## A search among films with (100) faces for a given ionisation energy

We ask which of 15 films with (100) faces has an ionisation energy of 6.94 eV, within 0.20 eV, and calculate the ionisation energy one candidate at a time with PBEsol in Quantum ESPRESSO.

From earlier calculations, the band gap of each candidate is known:

```
candidate,crystal structure,film,band gap (eV)
HfO2(100),I4_1/amd,7.9 Å,4.225
ZnSb2O6(100),P4_2/mnm,9.4 Å,1.462
BaTa2O6(100),Pbam,6.1 Å,2.869
CsCrCl3(100),C2/m,6.2 Å,0.210
Mg3H2Cl4(100),–,"7 Å, Cl at the surface",4.396
YTaO4(100),P2_1,15.3 Å,2.888
Cd3Hg2Se5(100),I-4m2,8.7 Å,0.921
Sc2AlN3(100),Cmc2_1,5.3 Å,0.873
GeO2(100),P4_2/mnm,11.1 Å,2.013
AlIn2As3(100),I-4m2,4.2 Å,1.504
CsRbSe(100),P4/nmm,8.6 Å,1.491
Cd5Te4Se(100),I-4m2,9.1 Å,1.296
SiO2(100),P2_1,8.7 Å,5.184
In2SeS(100),Pmn2_1,4.0 Å,1.234
Na3VO4(100),I-42m,7.5 Å,2.163
```

The search draws on earlier results for films with (100) faces, in which the ionisation energy is mostly higher where the band gap is larger. Our first calculation, on Mg3H2Cl4(100), returns 7.36 eV. Too high. The next candidate, HfO2(100), has a smaller band gap (4.225 eV) and yields 6.76 eV. It is the crystal the search is after, so no further candidate is checked.